Target: a mean nearest-neighbour distance of 2.5069 Å, within 0.0300 Å, among 13 crystals of space group R3m. Candidates are run one by one with LDA in SIESTA. The mean atomic mass of each candidate is already known:

<table>
<tr><th>candidate</th><th>mean atomic mass (u)</th></tr>
<tr><td>Al2Au2C3</td><td>69.1</td></tr>
<tr><td>Mg5Se2S3</td><td>37.6</td></tr>
<tr><td>ZnCdSe2</td><td>83.9</td></tr>
<tr><td>TiMoGe</td><td>72.1</td></tr>
<tr><td>InSbTe2S</td><td>104.8</td></tr>
<tr><td>AlIn4As5</td><td>86.1</td></tr>
<tr><td>TaVWMoO11</td><td>45.8</td></tr>
<tr><td>Ga3AlAs4</td><td>67.0</td></tr>
<tr><td>HfSi6Ge3C4</td><td>43.8</td></tr>
<tr><td>Ge3Sn</td><td>84.1</td></tr>
<tr><td>Si9Ge5</td><td>44.0</td></tr>
<tr><td>AlGaIn2Sb4</td><td>101.7</td></tr>
<tr><td>Zn3CdHgS5</td><td>66.9</td></tr>
</table>

Earlier results for crystals of space group R3m show that those with a higher mean atomic mass mostly have a larger mean nearest-neighbour distance. This guides the choice here.

For TaVWMoO11, the first candidate, the result is 1.7759 Å.

Too low. Next comes AlGaIn2Sb4, with a higher mean atomic mass of 101.7 u, giving 2.6979 Å.

The last two results, on a straight line, call for a mean atomic mass near 90.1 u. AlIn4As5 comes closest with 86.1 u and gives 2.5666 Å.

A straight line through the last two results puts the target at a mean atomic mass of about 79.0 u. Of those left, ZnCdSe2 comes nearest (83.9 u) and gives 2.4876 Å.

That matches the target of 2.5069 Å, so this is the crystal sought. The search ends after four runs.